# Ti4Ni4Si3Ge (Pm): finding the pressure that gives the wanted volume per atom

The task: find the pressure at which Ti4Ni4Si3Ge (Pm) has a volume per atom of 12.41 Å³, within 0.05 Å³. We use MACE-MPA-0 in MACE for each run. Only a fixed set of settings can be run: 0, 4, 8, 12 and 16 GPa.

The first try is at 12 GPa, and it gives 12.63 Å³.
With the value too high, we look to what we know: pressure lowers the volume per atom. This points to 16 GPa, which gives 12.40 Å³.
That falls within the tolerance. We are done after two runs.
If we interpolate between the runs, the value hits exactly 12.41 Å³ at about 15.83 GPa.